This search finds the biaxial strain in the (11-20) plane that brings the minimum direct gap of B2SbAs (R3m) to 0.97 eV, with a tolerance of 0.03 eV. All runs were done with r2SCAN in VASP 6.6.1. The structures used here were first relaxed with PBEsol. The tabulated values were then calculated on those fixed structures. Only the settings 0, +1.5, +3 and +4.5 % can be used here, so any value in between has to be judged from these runs.

The first run, at +3 %, gives 1.20 eV. Too high. One run is not enough to know which way to go, so the next run is at 0 %. It gives 1.60 eV. Fitting a straight line to the last two runs gives about +4.7 %. The nearest available setting, +4.5 %, yields 0.95 eV. That result is close enough to the target, and the search ends.